At which pressure does the lattice parameter c of ZnCdSe2 (P-4m2) come to 5.86 Å, within 0.01 Å? This is answered with calculations in VASP, using PBEsol. Runs can be carried out at 0, 2, 4 and 6 GPa and at no other settings.

The first setting tried is 4 GPa. The calculation gives 5.82 Å. The current value is too low. From physics, pressure usually shortens the lattice parameters. The search therefore moves to 2 GPa. This run gives 5.86 Å. The search is complete. At 2 GPa the result is 5.86 Å, close enough to 5.86 Å.